# Tuning the minimum direct gap of GaN (wurtzite) by pressure

At what pressure is the minimum direct gap of GaN (wurtzite) equal to 1.90 eV, within 0.01 eV? PBEsol calculations in ABINIT 10.8.3 give the answer. Calculations can be done at 0, 1.5, 3, 4.5 and 6 GPa and at no other setting.

At 0 GPa the result is 1.84 eV. Starting at the extreme setting left a value that is too low. Every remaining setting lies on one side. The next run uses 3 GPa and gives 1.94 eV. A linear estimate from the last two runs puts the target near 1.8 GPa. The closest setting, 1.5 GPa, gives 1.90 eV. This is within the tolerance of the target, so the search ends.